# Uniaxial stress of Si4GeC5 (I-4m2) as a function of strain along [110] under uniaxial stress

The question is what strain along [110] under uniaxial stress brings the uniaxial stress of Si4GeC5 (I-4m2) to 4.217 GPa, give or take 0.700 GPa. It is settled by PBEsol calculations in the unnamed plane-wave code. No setting other than -2.4, -1.2, +1.2 and +2.4 % can be run.

First run at −2.4 %: the result is −7.103 GPa. −1.2 % is tried next because the value so far is too low and more stretching needs more tensile stress. The result is −3.634 GPa.

A straight line through the last two runs reaches the target at about +1.5 %. The nearest available setting, +1.2 %, gives 3.784 GPa. This lies close enough to the target of 4.217 GPa, and the search stops after three runs.